Among 10 crystals of space group Pm-3n, one with a longitudinal speed of sound of 5.42 km/s, within 0.08 km/s, is sought. Calculations use PET-OMat-S in UPET 0.3.1, for one candidate at a time.

The mean atomic mass of each candidate is already known. The table lists it.

```json
[
  {"candidate": "Nb3Sb", "mean atomic mass (u)": 100.12},
  {"candidate": "Ta3Ga", "mean atomic mass (u)": 153.14},
  {"candidate": "NbGe3", "mean atomic mass (u)": 77.70},
  {"candidate": "Hf3Ge", "mean atomic mass (u)": 152.03},
  {"candidate": "AlMo3", "mean atomic mass (u)": 78.71},
  {"candidate": "Nb3Ge", "mean atomic mass (u)": 87.84},
  {"candidate": "Mn3Ga", "mean atomic mass (u)": 58.63},
  {"candidate": "Nb3Si", "mean atomic mass (u)": 76.70},
  {"candidate": "V3Cu", "mean atomic mass (u)": 54.09},
  {"candidate": "AgMo3", "mean atomic mass (u)": 98.93}
]
```

Among crystals of space group Pm-3n, earlier results link a higher mean atomic mass to a lower longitudinal speed of sound in most cases. This guides the search.

We start with AlMo3. The calculated longitudinal speed of sound is 6.30 km/s. The result is too high. We turn to a higher mean atomic mass and choose AgMo3 (98.93 u). It yields 5.08 km/s. A straight line through the last two results puts the target at a mean atomic mass of about 93.29 u. Of the crystals left, Nb3Ge comes nearest, with 87.84 u. It gives 5.38 km/s. The crystal matches the target within the tolerance. The search ends.